At which pressure does the density of HfTe2 (CdI2 type) reach 8.72 g/cm³, within 0.06 g/cm³? This is answered by calculations with LDA in Quantum ESPRESSO 7.5. Within this protocol, a run can be made at each of 0, 2, 4, 6 and 8 GPa, and at no setting outside this list.

A first calculation at 2 GPa returns 9.10 g/cm³. The present result is too high, and pressure raises the density. This points to 0 GPa as the next setting. There the value comes out at 8.70 g/cm³. The deviation from the target is now within the tolerance. The search therefore ends after two runs.